Matching a chosen effective electron mass among crystals that contain indium: a worked exercise

Problem: which of 9 crystals that contain indium has an effective electron mass of 0.345 mₑ, within 0.020 mₑ? We calculate the effective electron mass one candidate at a time, with TASK in VASP. The crystal structures were relaxed beforehand with r2SCAN. Earlier calculations provide one number per candidate, the band gap. The table shows them.

```
candidate,structure,band gap (eV)
ZnInCuSe3,Cm,0.69
Sc2GaIn2N5,R3m,1.88
AlGa4In3As8,Pm,0.84
Ga2InSb3,Imm2,0.46
GaIn2SbAs2,I-4m2,0.33
Sc2AlIn2N5,R3m,1.84
MgGaInO4,Imma,4.16
MnInAsSe,R3m,1.10
AlIn2AsP2,P3m1,2.19
```

We can use a trend found in earlier results for crystals that contain indium. In these crystals, the effective electron mass is mostly larger where the band gap is larger. That guides our choice.

A first calculation for MnInAsSe yields an effective electron mass of 0.079 mₑ. This is too low. So we choose a crystal with a larger band gap: AlIn2AsP2, with 2.19 eV. It gives 0.142 mₑ. We are below the target. We therefore move to a larger band gap. The candidate MgGaInO4 has 4.16 eV and gives 0.335 mₑ. The tolerance is met. We have found the crystal after three runs.